**How the volume per atom of TiSnTe4 (P2/m) depends on strain along [010] under uniaxial stress: status of the search**

For TiSnTe4 (P2/m), I want to know at which strain along [010] under uniaxial stress the volume per atom equals 28.52 Å³ to within 0.03 Å³. I run the unnamed code with PBE+D3(BJ) at a series of settings to find out. I have set up calculations at -2, -1, 0, +1 and +2 % only. Settings between these values are not possible.

My first calculation was at 0 %. The result is 28.67 Å³. The value so far was too high. Since stretching a crystal usually gives it more volume, I moved to -2 %, on the side this points to, and obtained 28.40 Å³. From a straight line through the two most recent points, the target should be near -1.1 %. Running at -1 %, the closest available setting, gives 28.52 Å³. That is close enough to the target of 28.52 Å³, and the search ends here.